For Ta2WCN2 (Amm2), the thickness of a film with (010) faces is sought at which the mean nearest-neighbour distance equals 2.037 Å, within 0.002 Å. Calculations with PBE, carried out in Quantum ESPRESSO 7.5, provide the answer. It should be understood that results can be obtained solely at 4.6, 9.2, 13.8 and 18.4 Å.

A first calculation at 4.6 Å yields 2.006 Å.

The search began at a setting at the edge of the range, where the value proved too low. This leaves settings on a single side, of which 13.8 Å comes next. Its result is 2.047 Å.

The target lies between the results at 4.6 Å and 13.8 Å, so the next run is at 9.2 Å, between the two. It gives 2.036 Å.

This result agrees with the target of 2.037 Å within the tolerance, and the search ends after three runs.